The aim here is to find the biaxial strain in its plane at which BiSbIBr5 (single layer) attains a minimum direct gap of 4.075 eV, to within 0.005 eV. The answer comes from calculations with GLLB-SC, run in GPAW 26.7.0. All structures entered the calculations already relaxed, the relaxation having been done with PBE. Calculations are available only at the following settings: 0, +0.75, +1.5 and +2.25 %.

A first calculation at 0 % yields 4.139 eV. With the extreme setting of the first run giving too high a result, every remaining candidate lay on a single side of it. Of these, +0.75 % was tried next, and the calculation returned 4.107 eV. A linear estimate from the two most recent results points to roughly +1.50 %. The closest setting that can be used is +1.5 %, and it yields 4.074 eV. That is close enough to the target of 4.075 eV, so the search stops after three runs.

The table below lists every run described above, in the order in which the runs were carried out.

| strain (%) | minimum direct gap (eV) |
|---|---|
| 0 | 4.139 |
| 0.75 | 4.107 |
| 1.5 | 4.074 |